The goal is to find which of 11 films with (001) faces that contain carbon has a work function of 4.508 eV, within 0.050 eV. The work function is calculated with PBE in CP2K, one candidate at a time. Earlier calculations provide the mean nearest-neighbour distance of all candidates. These values are listed below.

```
candidate     crystal structure                    film  mean nearest-neighbour distance (Å)
Ta2VC3(001)                Immm                   9.2 Å                                 2.12
HfC(001)              rock salt                  20.7 Å                                 2.27
ScZr2C3(001)             I4/mmm                  13.8 Å                                 2.31
NbCrC2(001)                   –  9 Å, Cr at the surface                                 2.09
HfNbC2(001)                   –  9 Å, Hf at the surface                                 2.22
NbInC2(001)                   –  9 Å, In at the surface                                 2.24
Ta2NbC3(001)               Immm                   9.5 Å                                 2.17
Hf3V2C5(001)                  –  12 Å, V at the surface                                 2.11
NbC(001)              rock salt                  11.1 Å                                 2.18
TiC(001)              rock salt                  10.7 Å                                 2.13
Zr3CN2(001)              I4/mmm                  20.8 Å                                 2.28
```

Among films with (001) faces that contain carbon, a larger mean nearest-neighbour distance mostly goes with a smaller work function. This is known from earlier results. It helps us choose the next candidate.

I started with NbC(001). The calculation gives 3.789 eV.

Since the value is too low, the search moves to a smaller mean nearest-neighbour distance. The next candidate is NbCrC2(001), with 2.09 Å. It gives 4.620 eV.

I drew a straight line through the last two results. It meets the target at a mean nearest-neighbour distance of roughly 2.10 Å. Hf3V2C5(001) is nearest to this, with 2.11 Å, and gives 4.499 eV.

The target of 4.508 eV is met within the tolerance. The search over crystals took three runs.